Finding a crystal with a set linear thermal expansion coefficient at 300 K among crystals of two elements

The search covers 11 crystals of two elements, looking for a linear thermal expansion coefficient at 300 K of 12.55 ×10⁻⁶/K within 0.60 ×10⁻⁶/K. I calculated the linear thermal expansion coefficient at 300 K for one candidate at a time, with PET-OMAD-S in UPET 0.3.1.

From earlier calculations, the bulk modulus of each candidate is already known:

\begin{tabular}{lrr}
\hline
candidate & structure & bulk modulus (GPa) \\
\hline
Al5W & P6\_322 & 140.84 \\
MoP & WC type & 218.00 \\
TaRu3 & Cu3Au type & 290.19 \\
CaGe2 & CdI2 type & 51.76 \\
YPd3 & Cu3Au type & 136.64 \\
BaO & rock salt & 72.64 \\
Si7Sn & P-43m & 79.58 \\
Li3In2 & R-3m & 32.80 \\
AlB2 & P6/mmm & 185.12 \\
PtRh & P4/mmm & 280.21 \\
SiGe & P3m1 & 76.10 \\
\hline
\end{tabular}

For crystals of two elements, earlier results suggest a trend: the bulk modulus and the linear thermal expansion coefficient at 300 K tend to move in opposite directions, so those with a higher bulk modulus mostly have a smaller linear thermal expansion coefficient at 300 K. This guides which one to pick.

The first candidate is Al5W, and its linear thermal expansion coefficient at 300 K comes out at 11.18 ×10⁻⁶/K.

The value is too low. Going to a lower bulk modulus leads to YPd3 at 136.64 GPa, which gives 12.94 ×10⁻⁶/K.

This is close enough to the target of 12.55 ×10⁻⁶/K, so the search ends here, after two runs.